Search over strain along [001] under uniaxial stress for a chosen volume per atom in Rb2Mg2BiSb (P4mm)

At which strain along [001] under uniaxial stress does the volume per atom of Rb2Mg2BiSb (P4mm) come to 35.694 Å³, within 0.040 Å³? Calculations with PBE in VASP are used to answer this. Calculations are available only at the following settings: -2, -1, 0, +1 and +2 %.

A first calculation at 0 % gives 35.884 Å³. The next run uses -2 % and gives 35.471 Å³. This choice follows from the value so far being too high, since stretching a crystal usually gives it more volume. A linear estimate from the last two runs puts the target at about -0.9 %. The closest setting available is -1 %, and it gives 35.671 Å³. This value is acceptable, being within the tolerance, and the search concludes with three runs in all.